The task is to find, among 13 crystals that contain silicon, a crystal whose minimum direct gap is 6.97 eV within 0.30 eV. I run mBJ in VASP 6.6.1 for one candidate after another. For the structures themselves I relied on a prior relaxation with r2SCAN.

For each candidate I already have the mean atomic mass, shown in the table below.

| candidate | structure | mean atomic mass (u) |
|---|---|---|
| Si2GeO6 | C2 | 24.98 |
| ZrSi5Ge2C4 | R3 | 35.41 |
| Si2Sn | I-4m2 | 58.29 |
| CdSiP2 | I-42d | 50.61 |
| Si3Sn3N8 | R3 | 39.46 |
| KLaSiS4 | P2_1/m | 47.76 |
| SiGeO4 | P2 | 27.45 |
| Cu2HgSiTe4 | I-42m | 108.27 |
| Li2SiO3 | Cmc2_1 | 14.99 |
| TiSi4C5 | R3m | 22.03 |
| MgSiO3 | P2_1/c | 20.08 |
| LuScSi2O7 | C2/c | 35.28 |
| SiGe5 | Imm2 | 65.21 |

In earlier results for crystals that contain silicon, the mean atomic mass and the minimum direct gap mostly move in opposite directions: a higher mean atomic mass usually means a smaller minimum direct gap. I let this guide the search.

My first calculation is for TiSi4C5, which gives 1.54 eV.

This is too low, so I take a crystal with a lower mean atomic mass next: Li2SiO3, whose mean atomic mass is 14.99 u. It gives 8.02 eV.

I draw a straight line through the last two points and read off a mean atomic mass of about 16.13 u. Among those left, MgSiO3 (20.08 u) is nearest, and I get 7.04 eV.

That fits 6.97 eV within the tolerance, and the search ends after three runs.